Using UPET 0.3.1 with PET-OMAD-S, we calculate the bulk modulus of 11 crystals that contain yttrium one at a time, until one reaches 179.48 GPa within 5.00 GPa.

From earlier calculations, the formation energy of each candidate is already known. The values are listed below.

| candidate | formation energy (eV/atom) |
|---|---|
| YSc2InN4 (Cmme) | -1.42 |
| YAgSn (P-62m) | -0.66 |
| YInN2 (P2_1/m) | -0.85 |
| Y2Sc2InN5 (R3m) | -1.52 |
| YMo4N5 (P4/mmm) | -0.20 |
| Y2Sc2GaN5 (C2/m) | -1.53 |
| Y2MgB6 (R-3m) | -0.44 |
| YInAu2 (Heusler) | -0.73 |
| YSc4N5 (I4/mmm) | -2.01 |
| Y3Zn2Ag (P-3m1) | -0.35 |
| YSc3Al3N7 (R3m) | -1.64 |

In earlier results for crystals that contain yttrium, crystals whose formation energy is higher mostly have a bulk modulus that is lower. This gives us a reasonable order in which to try the candidates. For YMo4N5, the first crystal we calculate, the bulk modulus is 126.74 GPa. The result is below the target. We therefore choose a candidate with a lower formation energy, namely YInN2 at -0.85 eV/atom, and obtain 164.21 GPa. We are below the target, and a crystal with a lower formation energy comes next: YSc2InN4, at -1.42 eV/atom. Its result is 179.57 GPa. That matches the target of 179.48 GPa, so this is the crystal we wanted, and the search is complete after three runs.